For GaInSeS (single layer), the biaxial strain in its plane is varied until the minimum direct gap is 2.57 eV within 0.01 eV. Each run is an r2SCAN calculation in VASP. Possible settings: -0.75, 0, +0.75 and +1.5 % only.

Starting at +0.75 %: 2.61 eV. That is too high, and one run does not show which way to go, so a second run is made at +1.5 %. It gives 2.54 eV. The target of 2.57 eV is bracketed by +0.75 % and +1.5 %, adjacent settings whose results both fall outside the tolerance. The nearer one is +1.5 % (2.54 eV). By straight-line interpolation the target would be reached at about +1.18 %.